We screen 9 crystals of space group P1 for a band gap of 1.94 eV, within 0.20 eV, calculating one candidate after another with LDA in SIESTA. Before the calculations, each structure was relaxed with PBE.

The mean atomic mass of each candidate is already known:

| candidate | mean atomic mass (u) |
|---|---|
| AlGa2In3AsP5 | 61.72 |
| In2CuSe3Br | 87.14 |
| Si3GeN4O2 | 24.49 |
| In4Sb2AsP | 101.09 |
| Zn4SiGe3N8 | 38.72 |
| Na2Li2B2O5 | 14.68 |
| SiGe3N4O2 | 33.40 |
| Al4Sb2AsP | 57.17 |
| Ga4Sb2AsP | 78.54 |

The choice is guided by earlier results for crystals of space group P1: where the mean atomic mass is higher, the band gap is mostly smaller. Na2Li2B2O5 comes first and gives 3.87 eV. Too high, so we move to a higher mean atomic mass: Zn4SiGe3N8, with 38.72 u, gives 2.04 eV. The result meets the target of 1.94 eV within tolerance, and the search ends with this crystal after two runs.